**Finding the biaxial strain in the (100) plane that gives RuWO4 (Cmmm) a chosen density**

This section finds the biaxial strain in the (100) plane at which the density of RuWO4 (Cmmm) comes to 9.34 g/cm³, within 0.02 g/cm³, using calculations with PBEsol in SIESTA 5.4.2. Calculations are available only at -2.25, -1.5, -0.75 and 0 %.

The search begins at 0 %, which gives 8.98 g/cm³.

The value found up to this point is too low. Stretching a crystal usually lowers its density, so the search moves to -1.5 %, where the result is 9.21 g/cm³.

On a straight line through the last two runs, the target falls at roughly -2.35 %. The next run is therefore at -2.25 %, which gives 9.33 g/cm³.

The target is reached within the tolerance, and the search finishes here.